We want to find the biaxial strain in the (10-10) plane at which Ge2As2Te5 (P-3m1) has a density of 6.112 g/cm³, give or take 0.010 g/cm³. To get there, we run rVV10 in the unnamed plane-wave code. Keep in mind that the choices are -2.4, -1.6, -0.8 and 0 %. We can't do a run at any other setting.

We start at 0 % and get 5.926 g/cm³. So far the result is too low. The physics helps here: stretching a crystal usually lowers its density. Following that, we pick −1.6 %, which comes out at 6.054 g/cm³. A straight line through the last two runs hits the target at about −2.32 %. The nearest setting we can use is −2.4 %, which gives 6.118 g/cm³. So we're within the tolerance, and that ends the search.